**Worked exercise: screening films with (001) faces for a given electron affinity**

The exercise asked which of 10 films with (001) faces had an electron affinity of 3.19 eV, within 0.10 eV. The electron affinity was calculated with r2SCAN in VASP 6.6.1, one candidate at a time. All crystal structures had been relaxed beforehand with PBEsol.

Each candidate's band gap had been calculated earlier. The values were as follows.

```
candidate     crystal structure                     film  band gap (eV)
NaBr(001)             rock salt                   11.9 Å            5.1
AlN(001)              rock salt                    6.1 Å            3.7
MgO(001)              rock salt                   12.6 Å            4.3
TiGe2O6(001)                 C2                    5.8 Å            2.8
SiGe(001)                  C2/m         13.4 Å, H-capped            1.2
SiGe7(001)                 C2/m          8.0 Å, H-capped            1.4
LiInO2(001)            I4_1/amd                    9.3 Å            1.6
ZrO2(001)                rutile                    4.8 Å            3.0
MgSnS2(001)                   –  10 Å, Sn at the surface            0.9
SnPb2S3(001)               Immm                   12.4 Å            0.8
```

For films with (001) faces, earlier results indicated that a larger band gap mostly went with a smaller electron affinity. We used this to choose among the candidates.

1. The search started with AlN(001). Its electron affinity was 1.33 eV.
2. Since the value was below the target, the search moved to a smaller band gap with SiGe7(001), at 1.4 eV, which gave 3.22 eV.

This crystal fell within the tolerance, so the search was complete after two runs.